## A search over biaxial strain in the (0001) plane for a given density in Hf3MoC4 (R-3m)

The question is at which biaxial strain in the (0001) plane the density of Hf3MoC4 (R-3m) reaches 11.69 g/cm³, to within 0.02 g/cm³. We answer it by calculation with PET-MAD-S 1.6 in UPET 0.3.1. The calculations are limited to a fixed set of settings, namely 0, +0.75, +1.5 and +2.25 %, and no values in between are available.

The first run, at 0 %, gives 11.94 g/cm³.
The value so far is too high. Since stretching a crystal usually lowers its density, the next setting should lie on the side this indicates, and so we take +1.5 %, which gives 11.70 g/cm³.
This is within the tolerance, and the search is complete after two runs.